**A target change in volume per atom among point defects in crystals that contain arsenic**

This search goes through 9 point defects in crystals that contain arsenic one at a time, calculating the change in volume per atom with r2SCAN in VASP 6.6.1, until one reaches −1.344 % within 0.200 %. Earlier calculations give the distance to the site's neighbours of each candidate:

```
candidate	crystal structure	defect	mean distance to neighbours (Å)
Li4Zn4As3P	P-43m	In-doped, cell of 24 atoms	2.67
Ca2Y2As2C	P-6m2	P-doped, cell of 28 atoms	2.72
Al2In3As5	Imm2	Sn-doped, cell of 30 atoms	2.68
GaBAsP	R3m	Si-doped, cell of 28 atoms	2.21
Ga4In2As3N3	Cm	11.1% S	2.52
In3AsPN	P3m1	5.56% Sn	2.53
Rb3As	P6_3/mmc	Ge-doped, cell of 24 atoms	3.84
Al2AsP	Pm	16.7% S	2.45
CdAs2	I4_122	Hf-doped, cell of 24 atoms	2.64
```

Going by earlier results for point defects in crystals that contain arsenic, candidates with a larger distance to the site's neighbours should mostly have a larger change in volume per atom, so the choice is made on that basis.

We began with In-doped Li4Zn4As3P, which gives 4.471 %. Too high. A smaller distance to the site's neighbours should help, so Si-doped GaBAsP (2.21 Å) comes next, giving −1.246 %. This crystal matches the target of −1.344 %, and the search stops.